Searching among films with (110) faces for a given ionisation energy

The target is an ionisation energy of 7.61 eV, within 0.20 eV, among 10 films with (110) faces. Each candidate is calculated separately with HSE06@PBE in GPAW 26.7.0. All structures had first been relaxed, using PBE. Earlier calculations give the band gap of each candidate:

```
candidate        crystal structure                     film  band gap (eV)
MgGeP2(110)                  I-42d                    4.1 Å          2.055
Ga5Bi2Sb3(110)                   –  11 Å, Bi at the surface          0.804
KCl(110)                 CsCl type                   10.9 Å          5.441
ZnCl2(110)                   I-42d                    8.3 Å          5.188
Cd5Te3S2(110)                    –   12 Å, S at the surface          1.404
Cs2PbCl6(110)                Fm-3m                    3.8 Å          2.910
Na2LiGaAs2(110)               Cmce                    9.2 Å          1.303
Mg2ZnCdO4(110)                P4mm                    6.6 Å          2.521
Ba2AgSb(110)               Heusler                   11.8 Å          0.611
Pb2TeS(110)                 P4/mmm                   12.6 Å          0.966
```

The choice is guided by earlier results for films with (110) faces: where the band gap is larger, the ionisation energy is mostly higher as well.

1. The search starts with ZnCl2(110): 8.83 eV.
2. This is above the target. A candidate with a smaller band gap should help, and Mg2ZnCdO4(110) has one, at 2.521 eV. Its result is 6.12 eV.
3. That is too low, so a crystal with a larger band gap comes next: Cs2PbCl6(110), with 2.910 eV. It gives 8.17 eV.

After three runs, the search ends without a match. The band gap sought lies between 2.521 eV and 2.910 eV, and none of the remaining candidates has a value there. The nearest was Cs2PbCl6(110)'s, at 8.17 eV.